Among 9 crystals that contain gallium, we look for one with a band gap of 1.4 eV, to within 0.1 eV. Calculations use LDA in Elk 10.4.9, one candidate per run. These calculations start from structures that had already been relaxed with PBEsol. The mean atomic mass of each candidate is already known and listed below:

| candidate | structure | mean atomic mass (u) |
|---|---|---|
| Al2Ga | CdI2 type | 41 |
| Al2GaP3 | P3m1 | 36 |
| ScGaN2 | R-3m | 36 |
| Ga2PN | P4/mmm | 46 |
| AlGaPt | half-Heusler | 97 |
| YSc2GaN4 | C2/m | 38 |
| Ga2SbP | P3m1 | 73 |
| GaAlAs2 | P3m1 | 62 |
| GaAlAs2 | R3m | 62 |

Earlier results for crystals that contain gallium show that those with a higher mean atomic mass mostly have a smaller band gap. We use this to guide the choice.

Candidate one: AlGaPt. Result: 0.0 eV. That's too low, so next is a crystal with a lower mean atomic mass: Ga2PN, at 46 u. It gives 0.0 eV. The result is below the target, which points to a crystal with a lower mean atomic mass. For Al2GaP3, with a mean atomic mass of 36 u, the value obtained is 1.4 eV. The result is close enough to 1.4 eV, so we have found the crystal we were after.